We want to find the biaxial strain in the (100) plane at which Ca3LaGe8 (P-4m2) has a mean nearest-neighbour distance of 2.6643 Å, give or take 0.0030 Å. To do so, we run calculations with PET-OMAD-S in UPET. Only the following settings can be computed: -0.5, 0, +0.5 and +1 %.

A first calculation at 0 % yields 2.6708 Å. It is known that stretching a crystal usually moves its atoms apart. Because the result obtained so far is too high, the next run uses -0.5 %, and it yields 2.6580 Å. Two adjacent settings, -0.5 % and 0 %, produce results on opposite sides of 2.6643 Å, but both are too far from it to count. The search therefore finds no suitable setting. The closest result belongs to -0.5 %, at 2.6580 Å, and linear interpolation between the two puts the target near -0.25 %.